At what strain along [0001] under uniaxial stress does the density of BN (wurtzite) come to 3.487 g/cm³, within a tolerance of 0.006 g/cm³? Calculations with PBEsol in VASP 6.6.1 are used to find out. For this question the available runs cover -1, 0, +1 and +2 % only.

A first calculation at 0 % returns 3.501 g/cm³.

Given that stretching a crystal usually lowers its density, a result that is too high calls for a move toward +2 %. The run there gives 3.439 g/cm³.

The target lies between the results at 0 % and +2 %, so the next run is at +1 %, between the two, and gives 3.470 g/cm³.

Although 0 % and +1 % are adjacent settings whose results enclose the target of 3.487 g/cm³, neither falls within the tolerance, so the search finds no match. Of the two, 0 % comes closest at 3.501 g/cm³. A linear interpolation between them suggests the target would be reached near +0.5 %.